**Tuning the mean nearest-neighbour distance of Al3In2CuO8 (Cm) by varying the biaxial strain in the (001) plane**

For Al3In2CuO8 (Cm), which biaxial strain in the (001) plane gives a mean nearest-neighbour distance of 1.903 Å, to within 0.001 Å? Calculations with MACE-MPA-0, run in MACE, will tell us. Calculations are possible at -1.5, -1, -0.5 and 0 %, but not at any setting in between.

At -1 %, the first calculation gives 1.897 Å. The value so far is too low. Since stretching a crystal usually moves its atoms apart, the next setting should be -0.5 %, which gives 1.900 Å. A linear estimate from the last two runs puts the target at about 0.00 %. The nearest setting we can use is 0 %, giving 1.903 Å. As this falls within the tolerance, we stop the search, having made three runs in total.